This section searches 9 crystals of space group Pmc2_1 for one with a density of 7.92 g/cm³ within 0.20 g/cm³. Each candidate's density is calculated in turn with r2SCAN+SOC, using the unnamed code. For each candidate, the mean atomic mass is available in advance, as follows.

| candidate | mean atomic mass (u) |
|---|---|
| MoSnO5 | 42.1 |
| PdIrGe2 | 111.0 |
| CoNiSi2 | 43.4 |
| SrTaNO2 | 62.9 |
| WSnO5 | 54.6 |
| PdPtSi2 | 89.4 |
| NiPtSi2 | 77.5 |
| NiIrSi2 | 76.8 |
| NiPdSi2 | 55.3 |

Earlier results for crystals of space group Pmc2_1 show that those with a higher mean atomic mass mostly have a higher density, and this guides the choice of candidates.

First to be calculated is CoNiSi2, with a density of 6.18 g/cm³. This is too low, so a crystal with a higher mean atomic mass comes next: SrTaNO2, whose mean atomic mass is 62.9 u. It gives 7.90 g/cm³. The result is within tolerance of the target, which identifies this as the crystal sought.